The aim is the biaxial strain in the (0001) plane that brings the in-plane stress of NaBiS2 (R-3m) to −1.773 GPa, within 0.200 GPa. Calculations with LDA in SIESTA answer this. Runs exist for -1.6, -0.8, +0.8 and +1.6 % and for no other setting.

A first run at −0.8 % gives −0.823 GPa.
The current value is too high, and more stretching needs more tensile stress. Accordingly, −1.6 % is tried next and yields −1.687 GPa.
This is within tolerance of the target, and the search ends.